Data on Li2MgSnS4 (Pc): effective hole mass versus share of S replaced by Se

The aim here is to find the share of S replaced by Se at which the effective hole mass of Li2MgSnS4 (Pc) reaches 0.599 mₑ within 0.010 mₑ, using PBEsol calculations in GPAW. Runs are available at 12.5, 50, 75 and 100 % and at no other settings, which means the setting in question can only be one of these.

Starting at 12.5 %, the calculation gives 0.749 mₑ. With the first run placed at an extreme setting and its result too high, the remaining choices all lay on one side of it. The search therefore continued with 50 %, and the result there was 0.620 mₑ. Since the step was in the right direction yet too small, the next setting, 75 %, lies further on. It gives 0.570 mₑ. No available setting met the tolerance. The target 0.599 mₑ lies between the results for 50 % and 75 %, which are neighbours among the settings, but neither came close enough. The nearer of the two is 50 %, at 0.620 mₑ, and a straight line between the two results reaches the target at about 60 %.

Taken together, the runs described above are summarized below in the order of their execution.

| share replaced (%) | hole mass (mₑ) |
|---|---|
| 12.5 | 0.749 |
| 50 | 0.620 |
| 75 | 0.570 |